Crystals of four elements with a given effective hole mass

Among 9 crystals of four elements, one with an effective hole mass of 1.2 mₑ within 0.1 mₑ is sought. LAK calculations in VASP treat one candidate at a time. Before these calculations, all structures had been relaxed with PBE. Earlier calculations give the minimum direct gap of each candidate, listed below.

| candidate | structure | minimum direct gap (eV) |
|---|---|---|
| ScAlGa2O6 | Cm | 3.649 |
| Al5SbAs3P | R3m | 1.301 |
| YScAlN3 | P3m1 | 2.191 |
| YSc2Al3N6 | C2/m | 1.539 |
| YScInN3 | P-3m1 | 1.573 |
| ScBBi2O6 | R3 | 4.035 |
| Mg2TiGeO6 | R3 | 3.886 |
| Al4In4P7N | Cm | 0.518 |
| Ba3SrNb2O9 | P6_3/mmc | 3.980 |

Earlier results for crystals of four elements show that those with a larger minimum direct gap mostly have a larger effective hole mass. This trend guides the choice of candidates, and it applies only to crystals of four elements.

Al5SbAs3P comes first and gives 0.3 mₑ.

The result falls short of the target. Next is YScAlN3, whose minimum direct gap is larger at 2.191 eV, and it gives 0.5 mₑ.

The next candidate, ScAlGa2O6, has a larger minimum direct gap of 3.649 eV and gives 2.5 mₑ.

Search result: none. The expected minimum direct gap lies between 2.191 eV and 3.649 eV, according to the search rule and the values computed so far. None of the untried candidates has a minimum direct gap in this range. The closest value, 0.5 mₑ, belongs to YScAlN3.